Search among crystals that contain gallium for a wanted formation energy

The task was to find which of 13 crystals that contain gallium had a formation energy of -0.551 eV/atom, within 0.090 eV/atom. The formation energy was calculated with WC in SIESTA 5.4.2 for one candidate at a time.

The volume per atom of each candidate was already known from earlier calculations and is listed below.

| candidate | structure | volume per atom (Å³) |
|---|---|---|
| GaAs | zinc blende | 23.22 |
| ScAlGaBiO6 | R3 | 10.96 |
| ScGa2InSe6 | R3 | 23.36 |
| Ga2O3 | R-3c | 9.88 |
| LiGa2Pd | Heusler | 14.35 |
| ScGa2InO6 | R3 | 11.02 |
| GaCuS2 | Ama2 | 18.66 |
| Al2GaInSe6 | R3 | 22.30 |
| Al2GaInTe3Se | Immm | 25.10 |
| GaIn2SbAs2 | P3m1 | 28.87 |
| GaIn3SbP3 | Pmm2 | 26.31 |
| AlGaIn2O6 | Cm | 11.72 |
| CaGa2C2 | P2/m | 14.63 |

The choice of the next candidate followed earlier results for crystals that contain gallium, in which a larger volume per atom was mostly accompanied by a higher formation energy.

First, CaGa2C2 was calculated, giving a formation energy of 0.483 eV/atom. With the result too high, we chose Ga2O3, whose volume per atom of 9.88 Å³ was smaller. Its calculation gave -1.937 eV/atom. A straight line through the last two results put the target at a volume per atom of about 12.60 Å³. Of the candidates left, AlGaIn2O6 came nearest, at 11.72 Å³, and it gave -2.025 eV/atom. Against expectation from the rule of thumb, the value for AlGaIn2O6 moved away from the target, so other factors besides volume per atom played a part. The search was continued. Because the last result was too low, LiGa2Pd, with a larger volume per atom of 14.35 Å³, was calculated next and gave -0.532 eV/atom. This was the crystal we had been looking for, and the search ended there.